The aim was to find, among 9 films with (010) faces, a crystal whose minimum direct gap is 4.5 eV to within 0.1 eV. Each candidate was calculated separately using r2SCAN in the unnamed code. The mean nearest-neighbour distance of each candidate is known from earlier calculations and is listed below.

| candidate | crystal structure | film | mean nearest-neighbour distance (Å) |
|---|---|---|---|
| Cs6InAs3(010) | P2_1/m | 12.9 Å | 3.2061 |
| NbAlO4(010) | Pbcn | 11.3 Å | 1.8309 |
| Ga2HgSe2(010) | – | 9 Å, Se at the surface | 2.5688 |
| Mg6Se5S(010) | C2/m | 17.2 Å | 2.6303 |
| Ge2SnTe2S(010) | Cm | 8.4 Å | 2.5869 |
| SiO2(010) | Pna2_1 | 17.8 Å | 1.5969 |
| In3AsP2(010) | Imm2 | 18.9 Å | 2.5590 |
| InCdAgSe3(010) | Cm | 8.5 Å | 2.5742 |
| NaLi2Sc3N3Cl3(010) | Cm | 5.0 Å | 2.0792 |

For films with (010) faces, previous results indicate that the mean nearest-neighbour distance and the minimum direct gap tend to move in opposite directions: where the mean nearest-neighbour distance is larger, the minimum direct gap is mostly smaller. This informs the order of candidates.

The first candidate is NaLi2Sc3N3Cl3(010), with a calculated minimum direct gap of 2.5 eV. The value is too low. Moving to a smaller mean nearest-neighbour distance, the next candidate was SiO2(010), with 1.5969 Å, and it gave 4.6 eV. That matches the target of 4.5 eV, so this crystal is the one looked for.